The question here is which of 13 crystals that contain bismuth reaches a band gap of 1.46 eV, give or take 0.10 eV. We calculated the band gap one candidate at a time, using LAK in VASP. The geometries were relaxed first, using PBEsol, and then kept fixed for these calculations. To guide the search, the table shows the known mean atomic mass of each candidate.

```
candidate             mean atomic mass (u)
Li7BiO6 (R3)                            25
Bi2Sb2Te3S3 (Cm)                       114
PtSnBi2O6 (R-3)                         83
InBiS3 (P2_1/m)                         84
BiVO4 (I4_1/amd)                        54
K4AgAuBiSb (Cm)                         99
AuBiO2 (P3m1)                          109
ScAl2BiO6 (P4_2/mcm)                    40
Al6BiSbAs4 (C222)                       66
KLaBi (Imm2)                           129
K2Hg2BiSb (P-6m2)                      135
NaTi2BiO6 (R3)                          42
BaLaBiCl8 (C2)                          70
```

Our choice was guided by earlier results for crystals that contain bismuth, where those with a higher mean atomic mass mostly have a smaller band gap.

We started with BaLaBiCl8, which gives 3.92 eV. The value is above the target, so we picked K2Hg2BiSb, which has a higher mean atomic mass (135 u). Its result is 0.00 eV. From a straight line through the last two results, the target lies at a mean atomic mass of about 111 u. The nearest candidate left is AuBiO2, with 109 u, giving 1.17 eV. A straight line through the last two results puts the target at a mean atomic mass of about 103 u. Of the candidates left, K4AgAuBiSb comes nearest (99 u), and it gives 1.39 eV. This crystal fits the target of 1.46 eV, and the search ends after four runs.